The aim is to find which of 11 crystals that contain molybdenum has a Fermi velocity of 7.1 ×10⁵ m/s, within 0.2 ×10⁵ m/s. The Fermi velocity is calculated with PBEsol in Quantum ESPRESSO, one candidate at a time.

The table below lists the mean nearest-neighbour distance of each candidate, taken from earlier calculations.

```
candidate  structure  mean nearest-neighbour distance (Å)
TiMoC2          R-3m                                2.146
TaMoCN          P3m1                                2.183
NbWMo           I4mm                                2.732
Co2WMo          Cmmm                                2.604
Ti2NiMo      Heusler                                2.632
NbMo2          P-3m1                                2.736
TiMoC           P3m1                                2.101
RuMo            R-3m                                2.726
NbMo       CsCl type                                2.764
W2Mo       CdI2 type                                2.722
NbAlMo2       P4/mmm                                2.702
```

The choice is guided by earlier results for crystals that contain molybdenum, in which a larger mean nearest-neighbour distance was mostly accompanied by a higher Fermi velocity.

Starting with W2Mo, the search obtains a Fermi velocity of 8.0 ×10⁵ m/s. This is too high, so the next candidate should have a smaller mean nearest-neighbour distance: Ti2NiMo, with 2.632 Å. It gives 3.5 ×10⁵ m/s. A linear estimate from the last two results suggests a mean nearest-neighbour distance of roughly 2.704 Å. The closest remaining candidate is NbAlMo2 (2.702 Å), which yields 3.6 ×10⁵ m/s. The interval from 2.702 Å to 2.722 Å is where, according to the results and the guiding rule, the mean nearest-neighbour distance of the wanted crystal should lie. None of the candidates not yet computed falls inside it, and the search therefore ended without a result. Its closest approach was W2Mo, at 8.0 ×10⁵ m/s.